Question: at which biaxial strain in the (100) plane does the in-plane stress of K2GeSnCl6 (Pm) reach -0.243 GPa, within 0.040 GPa? Calculations with r2SCAN in VASP 6.6.1 answer it. The calculations can be done at -1.5, -0.75, +0.75 and +1.5 % and at no other setting.

The search begins at +1.5 %, with a result of 0.277 GPa. Because more stretching needs more tensile stress and the current value is too high, the next setting to try is -0.75 %. This yields -0.174 GPa. The step was in the right direction. It was too small. At -1.5 % the value is -0.366 GPa. No setting meets the tolerance. -1.5 % and -0.75 % are neighbouring settings. The target -0.243 GPa lies between their results, but neither result is close enough. The closer one is -0.75 %, with -0.174 GPa. A straight line between the two results reaches the target at about -1.02 %.